For Cd2SiSnP4 (I-4), the in-plane stress depends on the biaxial strain in the (110) plane. Using mBEEF in VASP 6.6.1, we search for the biaxial strain in the (110) plane that gives -2.745 GPa, within 0.300 GPa. Consider only -2.4, -1.2, +1.2 and +2.4 %, since runs at any other setting are not possible here.

We begin at +1.2 % and obtain 1.651 GPa.

With the value too high, the next setting is chosen on the side indicated by the fact that more stretching needs more tensile stress. This is -2.4 %, and the result is -3.462 GPa.

Since the target falls between the values at -2.4 % and +1.2 %, we try -1.2 %, which lies in between, and obtain -1.718 GPa.

The search ends without a setting that meets the target -2.745 GPa. The results for the neighbouring settings -2.4 % and -1.2 % bracket it, yet both lie outside the tolerance. Setting -2.4 % comes closest, with -3.462 GPa. By linear interpolation, the target would be reached at about -1.9 %.